**Candidates among crystals that contain lanthanum for a chosen formation energy**

Among 13 crystals that contain lanthanum, one with a formation energy of -3.1646 eV/atom (tolerance 0.1000 eV/atom) is sought. The formation energy is calculated candidate by candidate using LDA in VASP.

The candidates and their mean nearest-neighbour distance, taken from earlier calculations, are shown below.

| candidate | mean nearest-neighbour distance (Å) |
|---|---|
| BaLa2HfO6 (P2_1/c) | 2.16 |
| La2TiBiO6 (Fm-3m) | 2.15 |
| LaYTa2O8 (P2) | 1.98 |
| Ba2LaAl3O9 (P-3m1) | 2.07 |
| LaIn2 (P6_3/mmc) | 3.02 |
| LaCd2Ru2B (P4/mmm) | 2.43 |
| LaYBi2Se4 (P4/mmm) | 2.97 |
| LaDyZnCd (F-43m) | 3.18 |
| LiLaTi2O6 (Pmm2) | 1.96 |
| LaAl2BiO6 (P4/nbm) | 2.00 |
| LaGa3Cu (I-4m2) | 2.62 |
| LaNbPb2O6 (Pmm2) | 2.07 |
| LaRhSi3 (I4mm) | 2.51 |

Candidates are picked using a trend seen in earlier results for crystals that contain lanthanum, where a larger mean nearest-neighbour distance mostly goes with a higher formation energy.

1. The first candidate is LaCd2Ru2B, with a formation energy of -0.1326 eV/atom.
2. Too high, so LiLaTi2O6 is chosen next for its smaller mean nearest-neighbour distance of 1.96 Å. Its result is -3.4648 eV/atom.
3. A straight line through the last two results puts the target at a mean nearest-neighbour distance of about 2.00 Å. Of the candidates left, LaAl2BiO6 comes nearest (2.00 Å), and it gives -3.1433 eV/atom.

With this result the crystal sought has been found, and the search ends.